The task is to find which of 8 crystals that contain calcium has a minimum direct gap of 3.24 eV, within 0.04 eV. For this, the minimum direct gap of one candidate after another is calculated with RPBE, using SIESTA 5.4.2. The crystal structures used here had been relaxed beforehand with a different method, PBE.

The following table lists the mean atomic mass of each candidate, which is already known.

| candidate | mean atomic mass (u) |
|---|---|
| Ca4ZnO5 (I4/m) | 31 |
| Ca2TaBiO6 (I4/m) | 57 |
| Ca2PbF6 (P-3m1) | 45 |
| CaSe (rock salt) | 60 |
| Ca2ScTaO6 (I4/m) | 40 |
| Ca2TaSbO6 (I4/m) | 48 |
| BaCaZr2O6 (P4/mmm) | 46 |
| Ca2LaTaO6 (I4/m) | 50 |

Earlier results for crystals that contain calcium show that those with a higher mean atomic mass mostly have a smaller minimum direct gap. This is used to guide the choice of the next candidate.

To begin with, the minimum direct gap of Ca2PbF6 is calculated. It is 5.13 eV. This result is too high, so a crystal with a higher mean atomic mass is chosen next: CaSe, whose mean atomic mass is 60 u. It gives 3.26 eV. Since the result is close enough to the target, 3.24 eV, this crystal is taken as the answer.